# Looking for a target mean nearest-neighbour distance among crystals of four elements

We are looking for a crystal among 16 crystals of four elements with a mean nearest-neighbour distance of 1.98 Å, give or take 0.05 Å. Each candidate is calculated in turn with SevenNet-0 in SevenNet 0.13.0.

Here are the candidates with their known mean atomic mass:

| candidate | structure | mean atomic mass (u) |
|---|---|---|
| MgZr4ZnO10 | Amm2 | 38.4 |
| FeAg2SnS4 | Fmm2 | 64.8 |
| Sn4Bi3SbO14 | R-3m | 65.8 |
| GaMo4P2C | P-3m1 | 65.9 |
| Cs2CdPbCl6 | P4/mmm | 79.8 |
| Ga2Cd3GeO8 | Cm | 48.4 |
| AlGa3As3N | Cm | 59.4 |
| Cd2SiGeO6 | R3 | 42.2 |
| Al2InBN4 | P-42m | 29.5 |
| RbK2BiI6 | Fm-3m | 113.4 |
| SiGeSn2O8 | Cmm2 | 38.8 |
| MgFe4NiO8 | R3m | 31.0 |
| SrHfSi3O9 | P-6c2 | 35.3 |
| KNaNb2O6 | Pmma | 34.4 |
| HfTiSi2Ge2 | C2 | 71.3 |
| Ta2WCN2 | P3m1 | 97.6 |

For crystals of four elements, earlier results suggest that the mean atomic mass and the mean nearest-neighbour distance tend to rise together: a higher mean atomic mass mostly means a larger mean nearest-neighbour distance. That guides which candidate to try.

We start with RbK2BiI6, which gives 3.41 Å. That is too high. The next candidate, MgFe4NiO8, has a lower mean atomic mass (31.0 u) and gives 1.98 Å. This crystal meets the target of 1.98 Å within the tolerance, and the search ends.